GLLB-SC calculations in GPAW are used to identify, among 13 crystals that contain nitrogen, a crystal whose minimum direct gap equals 3.448 eV within 0.200 eV. One candidate is calculated at a time. The geometries used here were obtained from an earlier relaxation with PBE. The candidates are listed below together with their known mean atomic masses.

```
candidate          mean atomic mass (u)
Ga3AlN4 (P3m1)                    36.52
AlBN2 (P-4m2)                     16.45
SiGe5N8 (Pm)                      35.95
Si3N4 (I-43d)                     20.04
Al7GaN8 (Pm)                      23.17
GeSn2N4 (Pm)                      52.30
ScAl2Ga3N6 (P31m)                 32.68
Ga3InN4 (Amm2)                    47.50
Sc2AlGaB2N6 (Cm)                  24.36
Sn3N4 (I-43d)                     58.88
Hf3Si3N8 (R-3m)                   52.27
YInN2 (I4_1/amd)                  57.94
Al2GaInN4 (P-42m)                 36.82
```

For crystals that contain nitrogen, it is known from earlier results that the minimum direct gap is mostly smaller where the mean atomic mass is higher. This relation is applied when candidates are chosen.

For Al2GaInN4, chosen as the starting candidate, the minimum direct gap is found to be 3.099 eV. A lower mean atomic mass is sought next because the value is too low, and SiGe5N8, with a mean atomic mass of 35.95 u, gives 3.829 eV. The value exceeds the target, so a candidate with a higher mean atomic mass is chosen. For Ga3AlN4 (36.52 u), 3.519 eV is obtained. With this value, the target of 3.448 eV is reached, and this crystal was taken as the answer after three runs.